### Selecting crystals that contain iron by formation energy

Which of 12 crystals that contain iron has a formation energy of -2.46 eV/atom, within 0.03 eV/atom? Candidates are calculated one after another with PBE in the unnamed code. The table lists the mean nearest-neighbour distance for each candidate, known from earlier calculations.

```
candidate           mean nearest-neighbour distance (Å)
Fe3CoNiPd (Amm2)                                  2.519
FePd (R-3m)                                       2.682
Cr3Fe3Sn2 (P-6m2)                                 2.470
FeCoNi (P3m1)                                     2.501
FeNiPd2O4 (C2/m)                                  1.944
Fe4Co3Pt (P4/mmm)                                 2.471
Fe7Co5Pt2 (Cmmm)                                  2.474
Cr3Fe3Ge2 (P-6m2)                                 2.492
FeSi (C2/m)                                       2.348
Mn3FeAs4 (Pm)                                     2.355
SrCaNbFeO6 (F-43m)                                2.149
GaFe3 (Fm-3m)                                     2.494
```

Within crystals that contain iron, earlier results link a larger mean nearest-neighbour distance to a higher formation energy in most cases, which guides the choice of candidates.

1. For GaFe3, the first candidate, the calculation gives -0.09 eV/atom.
2. With the result too high, SrCaNbFeO6 is chosen for its smaller mean nearest-neighbour distance of 2.149 Å. It returns -2.47 eV/atom.

Here the crystal that was looked for is found, and no further candidates are needed.